For NbP (I4_1md), the surface energy depends on thickness of a film with (110) faces. The aim is a value of 2.519 J/m², within 0.005 J/m². The calculations are done with PBEsol in GPAW. The settings at which a calculation may be performed are restricted to 3.5, 5.9, 8.2 and 10.6 Å.

A first calculation at 8.2 Å gives 2.503 J/m². The result falls short of the target. A second run is needed to find the direction. At 10.6 Å the value is 2.517 J/m². The value is close enough to the target. No further runs are needed.